This page follows a search among 10 crystals of three elements for a band gap of 3.85 eV, within 0.20 eV. Each candidate gets its own PBE calculation in Quantum ESPRESSO. We relax the crystal structures with r2SCAN before these calculations.

The table lists the mean atomic mass of each candidate, which is already known.

```
candidate  structure  mean atomic mass (u)
CsAsF6           R-3                    40
LaHO2         P2_1/m                    43
Si7GeSn12         Pm                    85
Hf3Si3N8          C2                    52
Ta2VC3          C2/c                    75
Ta2MoC3        P-3m1                    82
NbRuO4          Cmmm                    43
Ca3MgF8        Pm-3m                    25
RbLiS         P4/nmm                    41
ZnSiN2          P3m1                    30
```

We choose candidates using a trend from earlier results for crystals of three elements: where the mean atomic mass is higher, the band gap is mostly smaller. We begin with Ca3MgF8 and obtain a band gap of 6.54 eV. This is too high, so we move to a crystal with a higher mean atomic mass: LaHO2, with 43 u. It gives 3.96 eV. The search therefore ends with this crystal as the one we are looking for.